### Finding the share of As replaced by P that brings AlGa4SbAs4 (Cm) to a chosen formation energy

At which share of As replaced by P does the formation energy of AlGa4SbAs4 (Cm) reach −0.3433 eV/atom, within 0.0030 eV/atom? Calculations with PBEsol in the unnamed plane-wave code answer this. We can compute the crystal only at 0, 25, 50, 75 and 100 %.

A first calculation at 75 % yields −0.3256 eV/atom. Too high. To find the direction, we add a run at 25 % and obtain −0.2957 eV/atom. The last step went the wrong way, so we try 100 %, on the other side. It gives −0.3419 eV/atom. That is within the tolerance, so the search stops here.